# Picking one of the crystals of space group Cm by its mean nearest-neighbour distance

The goal is a mean nearest-neighbour distance of 2.50 Å, within 0.02 Å, among 12 crystals of space group Cm. The candidates are calculated one by one with SevenNet-l3i5 in SevenNet.

Each candidate's mean atomic mass is known in advance, as shown in the following table.

```
candidate   mean atomic mass (u)
LaTi2SbO6                     45
MgZn2Cd3O6                    49
Ca2Ir2SO5                     58
HfSi5Ge6                      63
ScAlIn2N4                     45
Fe3CoNiPd                     65
ScGaInN3                      45
GaIn5Sb5P                    107
Si7Ge3Pb2                     69
AlGa2In2P5                    55
MgZnO2                        30
AlIn4SbAs4                    91
```

Among crystals of space group Cm, a higher mean atomic mass has mostly gone together with a larger mean nearest-neighbour distance in earlier results. We use this to choose the next candidate. A first calculation for HfSi5Ge6 gives a mean nearest-neighbour distance of 2.43 Å. Below target. The next choice is Si7Ge3Pb2, with a higher mean atomic mass of 69 u. Its result is 2.49 Å. That matches the target of 2.50 Å closely enough, and this crystal is the one the search was after.